**Screening films that contain phosphorus by electron affinity**

Target: an electron affinity of 3.74 eV, within 0.05 eV. Candidates: 13 films that contain phosphorus. Each is calculated in turn with PBE, using GPAW 26.7.0. The crystal structures were relaxed beforehand with PBEsol.

From earlier calculations, the candidates have the following band gaps:

```json
[
  {"candidate": "Ga3Bi2P(100)", "crystal structure": "Imm2", "film": "8.5 Å", "band gap (eV)": 0.61},
  {"candidate": "AlGaInP3(11-20)", "crystal structure": "P3m1", "film": "5.9 Å", "band gap (eV)": 0.59},
  {"candidate": "GaTlAsP(11-20)", "crystal structure": "P3m1", "film": "8.2 Å", "band gap (eV)": 0.99},
  {"candidate": "Ga5As3P2(100)", "crystal structure": "Imm2", "film": "3.9 Å", "band gap (eV)": 1.74},
  {"candidate": "Ga2In2AsP2N(11-20)", "crystal structure": "–", "film": "8 Å, N at the surface", "band gap (eV)": 1.00},
  {"candidate": "GaIn2P3(100)", "crystal structure": "I-4m2", "film": "8.1 Å", "band gap (eV)": 1.23},
  {"candidate": "AlB3PN3(010)", "crystal structure": "Cm", "film": "7.0 Å", "band gap (eV)": 0.89},
  {"candidate": "GaAlP2(11-20)", "crystal structure": "R3m", "film": "5.8 Å", "band gap (eV)": 0.45},
  {"candidate": "Al2PN(11-20)", "crystal structure": "P3m1", "film": "6.9 Å", "band gap (eV)": 1.55},
  {"candidate": "In2CuPS2(100)", "crystal structure": "I-4m2", "film": "4.0 Å", "band gap (eV)": 0.85},
  {"candidate": "ScInPN(11-20)", "crystal structure": "R3m", "film": "7.5 Å", "band gap (eV)": 1.31},
  {"candidate": "AlGa5P6(010)", "crystal structure": "Cm", "film": "17.3 Å", "band gap (eV)": 1.06},
  {"candidate": "In3AsPN(100)", "crystal structure": "Imm2", "film": "4.0 Å", "band gap (eV)": 0.46}
]
```

In earlier results for films that contain phosphorus, band gaps and electron affinities mostly move in opposite directions. A larger band gap thus suggests a smaller electron affinity. In2CuPS2(100) is calculated first and gives 4.16 eV. Since the value is too high, the next candidate has a larger band gap: GaIn2P3(100), with 1.23 eV. Result: 3.90 eV. By a straight line through the last two points, the target lies near a band gap of 1.46 eV. Al2PN(11-20), with 1.55 eV, comes closest and gives 3.74 eV. This crystal meets the target 3.74 eV, and the search ends.